At what biaxial strain in the (110) plane does the volume per atom of TaNbC2 (P4/mmm) reach 11.457 Å³ within 0.030 Å³? Runs with SevenNet-l3i5 in SevenNet settle this. Calculations are available only at -1.5, -0.75, 0, +0.75 and +1.5 %, so the answer must be chosen from these settings.

The search begins at 0 % with a value of 11.335 Å³. Because stretching a crystal usually gives it more volume, a value that is too low calls for a move to +1.5 %. That setting gives 11.608 Å³. A linear estimate from the last two results puts the target at about +0.67 %, so the run is made at +0.75 %, the closest setting available, and gives 11.470 Å³. The result is within the tolerance, which ends the search after three runs.